The goal is to find, among 10 crystals of space group P-4m2 that contain antimony, one with a maximum zone-centre phonon frequency without LO shift of 303.47 cm⁻¹ ± 10.00 cm⁻¹. Each candidate is calculated with PBE in GPAW. The bulk modulus of each candidate is known from earlier calculations:

```
candidate	bulk modulus (GPa)
Ga2SbAs	52.9
In2SbP	47.0
Al4BiSb3	46.1
AlBSb2	66.0
Ga4BiSb3	42.8
B2SbAs	112.2
Al2SbP	62.6
AlGaIn2Sb4	41.9
InAlSb2	43.9
GaAlSb2	48.1
```

Previous results for crystals of space group P-4m2 that contain antimony show bulk modulus and maximum zone-centre phonon frequency without LO shift rising together in most cases, with a higher bulk modulus usually paired with a higher maximum zone-centre phonon frequency without LO shift. This guides the selection.

First, Al4BiSb3 is calculated, giving a maximum zone-centre phonon frequency without LO shift of 320.70 cm⁻¹. The result is above the target. We move to a lower bulk modulus and try InAlSb2 (43.9 GPa), which gives 300.42 cm⁻¹. This crystal matches the target of 303.47 cm⁻¹, and the search ends after two runs.